## The pressure required for a chosen density in Zn3SnTe4 (P4/mmm)

At which pressure does the density of Zn3SnTe4 (P4/mmm) come to 6.637 g/cm³, to within 0.020 g/cm³? We answer this question with PBE calculations in VASP 6.6.1. Only the settings 0, 1, 2 and 4 GPa may be used for runs. Intermediate values are not accessible.

At 0 GPa, the initial run gives 6.520 g/cm³.
Because pressure raises the density, a result that is too low tells us on which side of the current setting to look. The next run uses 2 GPa and yields 6.768 g/cm³.
From a linear estimate based on the last two runs, the target should be reached at about 0.9 GPa. The run at 1 GPa, the nearest possible setting, gives 6.649 g/cm³.
This lies within the tolerance of the target, and the search ends here after three runs.